Sought is the strain along [111] under uniaxial stress that brings the volume per atom of MnAlCoSi (F-43m) to 11.20 Å³, to within 0.01 Å³, as calculated with optB88-vdW in VASP. Runs can be done only at -0.75, 0, +0.75 and +1.5 %.

A first calculation at +1.5 % yields 11.28 Å³. Known from physics: stretching a crystal usually gives it more volume. With the current value too high, the search moves to 0 % and obtains 11.20 Å³. The search therefore ends here, after two runs, with a result close enough to 11.20 Å³.